Among 11 crystals of space group R3m, a crystal with a band gap of 3.44 eV (tolerance 0.10 eV) was sought. Each candidate was calculated in turn with LDA in GPAW 26.7.0. The geometries used were taken from prior relaxations with PBEsol.

Known values of the mean atomic mass for the candidates are tabulated below.

| candidate | mean atomic mass (u) |
|---|---|
| ScGa3B3 | 41 |
| ZnCdAsBr | 83 |
| CsClO3 | 43 |
| Cd2PI | 96 |
| GeSe | 76 |
| Zn2SeS | 60 |
| ZnBeS2 | 35 |
| RuWC | 99 |
| VCu3Se3S | 64 |
| KBrO3 | 33 |
| HfSiGe4N8 | 44 |

For crystals of space group R3m, earlier results indicated that the band gap was mostly smaller where the mean atomic mass was higher. The search made use of this. Run one was done for ZnCdAsBr and gave 0.00 eV. Too low. The next candidate, KBrO3, had a lower mean atomic mass (33 u) and gave 3.46 eV. The result met the target of 3.44 eV within the tolerance, so this was the crystal being sought.